The question was which biaxial strain in the (001) plane gave Sn (I4_1/amd) a Fermi velocity of 13.047 ×10⁵ m/s, within 0.010 ×10⁵ m/s. It was answered with calculations using r2SCAN in VASP. The geometries had been relaxed with a different method, PBE, prior to these calculations. Only the settings -1, 0, +1 and +2 % were available for the runs.

The first run, at 0 %, gave 13.134 ×10⁵ m/s. The value was above the target. Since one run gave no direction, a second run followed at +1 %, giving 13.044 ×10⁵ m/s.

This met the tolerance, and no further runs were needed. In total, two runs were made. An interpolation between the runs placed the exact value of 13.047 ×10⁵ m/s at about +0.97 %.